## Finding the biaxial strain in the (10-10) plane that gives ZnGeO3 (R-3) a chosen band gap

This section searches for the biaxial strain in the (10-10) plane that brings the band gap of ZnGeO3 (R-3) to 1.93 eV, to within 0.01 eV, using PBE calculations in CP2K. Calculations can be run only at the settings -1, -0.5, 0, +0.5 and +1 %, so the answer has to be taken from among these values.

The first run, at -1 %, gives 1.99 eV. The search began at the edge of the available settings, where the result came out too high. This leaves one direction open, and the run with -0.5 % gives 1.96 eV. Drawing a straight line through the two latest points puts the target at roughly 0.00 %. At 0 %, the nearest available setting, the result is 1.93 eV. The target, 1.93 eV, is reached within the tolerance, so the search ends.